The task is to find out at which strain along [11-20] under uniaxial stress the minimum direct gap of WS2 (R3m) equals 2.014 eV, within 0.009 eV, using calculations with PBE+D3(BJ) in GPAW. We can only run the calculations at the following settings: -1.6, -0.8, 0, +0.8 and +1.6 %. Values in between are not available.

For a start, we try 0 %, which gives 1.927 eV. Too low. To see which way the value moves, we need a second run, this time at +0.8 %. It gives 1.875 eV. A straight line through the last two runs reaches the target at about -1.34 %. The nearest setting available is -1.6 %, and it gives 2.017 eV. We have hit the target of 2.014 eV closely enough, so no more runs are needed. In total the search took three runs.

Below you will find all of the runs above, listed in the order in which they were done.

\begin{tabular}{lr}
\hline
strain (\%) & minimum direct gap (eV) \\
\hline
0 & 1.927 \\
0.8 & 1.875 \\
-1.6 & 2.017 \\
\hline
\end{tabular}